## Finding a suitable density among crystals that contain nickel

Using HSE06 in the unnamed code, we calculate the density of 12 crystals that contain nickel one at a time until one reaches 6.2 g/cm³, within 0.3 g/cm³. The table below lists the mean atomic mass of each candidate, which is already known.

| candidate | structure | mean atomic mass (u) |
|---|---|---|
| NiAuSn2 | P-3m1 | 123.3 |
| NbNi2Rh | P4/mmm | 78.3 |
| ZrNiGe2 | P4/nmm | 73.8 |
| GaNi4Ge3 | Im-3m | 65.3 |
| ZrNi2Sb | P6_3/mmc | 82.6 |
| Al3CoNi2 | P-3m1 | 42.9 |
| Hf2Ni | I4/mcm | 138.6 |
| Al2Ni | P-62m | 37.6 |
| Fe7Ni2 | P-31m | 56.5 |
| SrNiGe3 | I4mm | 72.8 |
| NiIrGe | P4/nmm | 107.8 |
| Sr2NiCuP2 | P-6m2 | 59.9 |

Earlier results give a useful pointer here: among crystals that contain nickel, those with a higher mean atomic mass tend, in most cases, to have a higher density as well.

A first calculation on NiIrGe yields 13.8 g/cm³.

Being above the target, this result leads us to Al2Ni, which has a lower mean atomic mass of 37.6 u. The calculation returns 4.7 g/cm³.

A linear estimate from the last two results suggests a mean atomic mass near 49.2 u. The closest remaining candidate is Al3CoNi2, with 42.9 u, which yields 6.2 g/cm³.

That crystal meets the target within the tolerance, so the search concludes here, having taken three runs.